This search looks for the pressure that brings the lattice parameter c of Li2TaNbO6 (P4/m) to 3.922 Å within 0.002 Å. All runs use PBE in SIESTA. For now, the runs are limited to the settings 0, 2, 4, 6 and 8 GPa.

A first run at 0 GPa comes out at 3.944 Å.

The value so far is too high. Because pressure usually shortens the lattice parameters, the next run uses 2 GPa, which gives 3.932 Å.

A straight line through the last two runs reaches the target at about 3.7 GPa. The nearest available setting is 4 GPa, which gives 3.922 Å.

With this result inside the tolerance, no further runs are needed.

In the table that follows, each run described so far is listed in the order in which it was made.

```
pressure (GPa)	c (Å)
0	3.944
2	3.932
4	3.922
```